Aim: find the biaxial strain in the (010) plane at which Mg2TiO4 (Imma) has a volume per atom of 11.29 Å³ (tolerance 0.05 Å³). Method: MACE-MPA-0, run in MACE 0.3.16. The available settings are -3, -1.5, 0, +1.5 and +3 %. No runs are possible between or beyond them.

First run at 0 %: 11.04 Å³. The result is too low, and stretching a crystal usually gives it more volume. Moved to +3 % accordingly, which gives 11.52 Å³. Drawing a straight line through the last two points puts the target near +1.6 %. The closest setting on offer is +1.5 %. Result: 11.27 Å³. The run at +1.5 %, with 11.27 Å³, is close enough to 11.29 Å³. Total: three runs.